### Dependence of the lattice parameter a of Cu (fcc) on pressure

Calculations with LDA in CP2K were used to find the pressure at which Cu (fcc) has a lattice parameter a of 3.482 Å, within 0.003 Å. Runs can be performed at 0, 2.5, 5, 7.5 and 10 GPa, and at no other setting.

We started at 0 GPa and obtained 3.541 Å. So far the result is too high. It is known that pressure usually shortens the lattice parameters. The search therefore moves to 2.5 GPa. There the value is 3.525 Å. The last two runs define a straight line that meets the target at roughly 9.2 GPa. The nearest setting we could use was 10 GPa, and it gave 3.483 Å. This lies within the tolerance of the target value. No further runs are needed.

The runs described in this section are listed below in the order of execution.

\begin{tabular}{lr}
\hline
pressure (GPa) & a (Å) \\
\hline
0 & 3.541 \\
2.5 & 3.525 \\
10 & 3.483 \\
\hline
\end{tabular}